This search goes through 12 crystals that contain beryllium one at a time, calculating the formation energy with SevenNet-l3i5 in SevenNet, until one reaches −0.5124 eV/atom within 0.1000 eV/atom.

The mean atomic mass is available for all the candidates, as follows.

```
candidate       structure  mean atomic mass (u)
MgBeSi2As4            I-4                 48.65
ZnBeO2               P3m1                 26.60
BeGeAs2               R3m                 57.87
LiBeAs             P4/nmm                 30.29
BeNi            CsCl type                 33.85
LaScBe2O5              Cc                 31.32
BeO              P4_2/mnm                 12.51
BeTe          zinc blende                 68.31
ZnBeO2              I-42d                 26.60
La2YScBe4O10           P1                 33.76
KBe2BBr2O3            R32                 30.64
BeCu4O6              R-3m                 32.65
```

The choice is steered by earlier results for crystals that contain beryllium, in which mean atomic mass and formation energy mostly rise together, a higher mean atomic mass going with a higher formation energy.

First up is BeGeAs2, which gives −0.1523 eV/atom.

Above target, hence a candidate with a lower mean atomic mass: MgBeSi2As4, with 48.65 u, giving −0.2328 eV/atom.

A straight line through the last two results puts the target at a mean atomic mass of about 16.63 u. Of those left, BeO (12.51 u) is nearest, and it gives −2.7445 eV/atom.

That is too low, so a crystal with a higher mean atomic mass is next: BeNi, whose mean atomic mass is 33.85 u. It gives −0.4967 eV/atom.

This is the crystal we were looking for, so the search stops here.